Our target is a density of 3.55 g/cm³ for CaMg2CdSe4 (Cm), with a tolerance of 0.01 g/cm³. The quantity to vary is the biaxial strain in the (001) plane. Calculations are done with SevenNet-l3i5 in SevenNet. Only the settings 0, +1, +2 and +3 % are available for the calculations.

The first run is at 0 %. It gives 3.61 g/cm³.

Physics helps here: stretching a crystal usually lowers its density. The current value is too high. So we move to +2 %. Its result is 3.55 g/cm³. The result agrees with the target 3.55 g/cm³ within the tolerance. We stop after two runs.